# Picking one of the chromium-doped crystals that contain silicon by its substitution energy

The task is to pick out, from 12 chromium-doped crystals that contain silicon, a crystal whose substitution energy is 0.85 eV within 0.10 eV. Each candidate is calculated in turn with PET-OMat-S, using UPET 0.3.1.

Earlier calculations give the change in volume per atom for every candidate, as follows:

```
candidate  crystal structure                      defect  change in volume (%)
Si                   diamond  Cr-doped, cell of 54 atoms                   0.4
ScVSi2S2                P4mm  Cr-doped, cell of 24 atoms                   0.1
CoSi2               fluorite  Cr-doped, cell of 24 atoms                   2.0
Si2SnN4                   Pm  Cr-doped, cell of 28 atoms                   1.7
Fe6Si                   R-3m  Cr-doped, cell of 28 atoms                   0.2
WSiC2                    R3m  Cr-doped, cell of 28 atoms                  -1.1
W2MoSi6                 Fmmm  Cr-doped, cell of 27 atoms                  -1.2
WSiGe                   I4mm  Cr-doped, cell of 27 atoms                  -1.0
Mo5Si3              P6_3/mcm  Cr-doped, cell of 32 atoms                  -0.4
TiVSi4                P2_1/m  Cr-doped, cell of 24 atoms                  -0.8
Ti3V2Si3            P6_3/mcm  Cr-doped, cell of 32 atoms                  -0.7
V2CoNiSi2              P-4m2  Cr-doped, cell of 24 atoms                  -0.2
```

For chromium-doped crystals that contain silicon, earlier results suggest that the change in volume per atom and the substitution energy mostly rise together: a larger change in volume per atom tends to mean a higher substitution energy. I chose the candidates with this in mind.

The first calculation, for Cr-doped WSiC2, gave -0.18 eV. That is too low, so the next candidate has a larger change in volume per atom: Cr-doped ScVSi2S2, with 0.1 %. It gave 1.20 eV. The linear estimate from the last two results is a change in volume per atom of about -0.2 %. The remaining candidate nearest to that is Cr-doped V2CoNiSi2, at -0.2 %, and it gave 0.95 eV. That matches the target of 0.85 eV within the tolerance, so this is the crystal I was looking for. It took three runs to find it.